### The basal-plane Drude plasma energy across crystals of space group P4/mmm: a search for one value

The task: find, among 14 crystals of space group P4/mmm, a crystal whose basal-plane Drude plasma energy is 6.482 eV, within 0.200 eV. Each candidate gets its own PBEsol calculation in Quantum ESPRESSO.

The next table collects the Fermi velocity for each candidate, as found in earlier calculations.

| candidate | mean Fermi velocity (×10⁵ m/s) |
|---|---|
| ZrTaC2 | 7.532 |
| TiAlMo2 | 3.886 |
| TaW2Mo | 7.888 |
| TiAl2Ag | 4.589 |
| Al2RhIr | 4.528 |
| NbCo2Rh | 3.203 |
| Nb2CuRu | 3.333 |
| HfTaC2 | 8.042 |
| TiGa | 4.253 |
| HfNbC2 | 7.114 |
| PdPt3 | 3.284 |
| RbBi | 9.556 |
| TiTaC2 | 6.981 |
| AgBi | 11.625 |

Earlier results on crystals of space group P4/mmm point to a trend: where the Fermi velocity is higher, the basal-plane Drude plasma energy is mostly higher. This trend guides the choice.

We start with Nb2CuRu, whose basal-plane Drude plasma energy comes out at 5.551 eV. Since the value lies below the target, we move to a higher Fermi velocity and take Al2RhIr, at 4.528 ×10⁵ m/s. It yields 4.623 eV. The value for Al2RhIr departs from the target, against expectation. We keep in mind that the Fermi velocity is only a guide, and go on. We need a higher value, so we choose HfTaC2, with a higher Fermi velocity of 8.042 ×10⁵ m/s. Its result is 6.441 eV. This is the crystal we are looking for, so the search stops here.